Problem: find the strain along [001] under uniaxial stress for which the calculated transverse strain of Al5Ni2CuRu2 (P2/m) lies within 0.08 % of 0.53 %. Method: PBEsol, in VASP. Only the following settings are available for runs: -2.4, -1.2, +1.2 and +2.4 %.

Starting at −1.2 %, we find 0.38 %.

Because a crystal that is stretched in one direction usually shrinks across it, a result that is too low points toward −2.4 %. Running at −2.4 %, we obtain 0.78 %.

Between −2.4 % and −1.2 %, which are adjacent settings, the result crosses the target of 0.53 %. Neither of them is within the tolerance, however. Of the two, −1.2 % comes closest with 0.38 %. Drawing a straight line between the two results, we would expect the target at about −1.6 %.